# On the share of O replaced by N at which CuO (P4_2/mmc) attains a set lattice parameter c

Target: a lattice parameter c of 5.095 Å for CuO (P4_2/mmc), within 0.002 Å, reached by adjusting the share of O replaced by N. Each run is an r2SCAN calculation in VASP 6.6.1. Only the settings 0, 6.25, 12.5 and 25 % can be used for runs.

First, 0 % is tried, giving 5.132 Å. An extreme setting was used first and produced a result above the target. Only one side of the range is left to search. 6.25 % gave 5.128 Å.

The step went the right way and fell short, so 12.5 % is tried next. It gives 5.117 Å. The last two runs, joined by a straight line, point to about 25.0 %. At 25 %, the nearest available, 5.096 Å is obtained. The target is reached within the tolerance, and the search is stopped.